### Lattice parameter a of GeO2 (rutile) as a function of pressure: locating a target value

For GeO2 (rutile), the pressure is sought at which the lattice parameter a equals 4.377 Å within 0.004 Å. The search uses PET-MAD-S 1.6 as implemented in UPET. Runs may be carried out at 0, 1.5, 3 and 6 GPa, and at no other settings.

Starting at 0 GPa yields 4.412 Å. The value so far is too high. Since pressure usually shortens the lattice parameters, the next setting lies on the side this indicates, and 3 GPa gives 4.389 Å. A straight line through the last two runs reaches the target at about 4.6 GPa. The nearest available setting is 6 GPa, which gives 4.368 Å. No setting meets the tolerance. The target of 4.377 Å lies between the results for the neighbouring settings 3 GPa and 6 GPa, but neither is close enough. The nearer is 6 GPa, at 4.368 Å. A straight line between the two results reaches the target at about 4.7 GPa.